# Finding the share of Se replaced by S that gives GaSb3Te2Se4 (Cm) the wanted formation energy

Calculations with VASP at the r2SCAN+D3(BJ) level are employed to determine the share of Se replaced by S at which the formation energy of GaSb3Te2Se4 (Cm) equals -0.258 eV/atom within 0.003 eV/atom. Because runs can be performed only at 0, 25, 50, 75 and 100 %, the discussion that follows is confined to these settings.

The opening run is made at 75 % and returns -0.283 eV/atom. The result falls short of the target, but one run alone does not reveal which way to move, so a further calculation at 50 % follows and gives -0.269 eV/atom. On a linear estimate the target lies at about 30 %, and at 25 %, the nearest setting available, one obtains -0.268 eV/atom. Moving in the right direction without yet reaching the target, the search proceeds to 0 %, where the result is -0.257 eV/atom. This value is within the tolerance of the target, so no further runs were needed, and the search was complete after four runs. Exactly -0.258 eV/atom would, by interpolation between the runs, be attained near 2.3 %.